At which pressure does YTaO4 (P-4m2) have a change in volume per atom of −3.9 %, to within 0.2 %? Calculations with PBE in SIESTA 5.4.2 are used to answer this. We can run the calculations at 2.5, 5, 7.5 and 10 GPa, and at no other settings.

At 5 GPa, the first result is −2.7 %.

As the value is above the target and the direction is not yet known, a run at 7.5 GPa follows. The result is −3.9 %.

The search is complete after two runs, since the value meets the tolerance.